## On the choice of biaxial strain in the (0001) plane that gives Mo2Se3S (P-3m1) a desired in-plane stress

We ask what biaxial strain in the (0001) plane brings the in-plane stress of Mo2Se3S (P-3m1) to 1.89 GPa, allowing a deviation of 0.40 GPa. The answer is sought through calculations with PET-OMat-S+D3(BJ) in UPET 0.3.1. At our disposal are runs at the settings -1.6, -0.8, +0.8 and +1.6 % and at no others, and it is within this set that the answer has to be found.

The first run, at −1.6 %, gives −3.72 GPa. It is known that more stretching needs more tensile stress. With the current value too low, this fixes the side on which the search must continue, and the run with −0.8 % returned −1.81 GPa. Taking the last two results as lying on a straight line gives an estimate of about +0.75 % for the target. The closest setting available is +0.8 %, where the calculation gives 1.76 GPa. The result falls within the tolerance of the target, and the search is complete after three runs.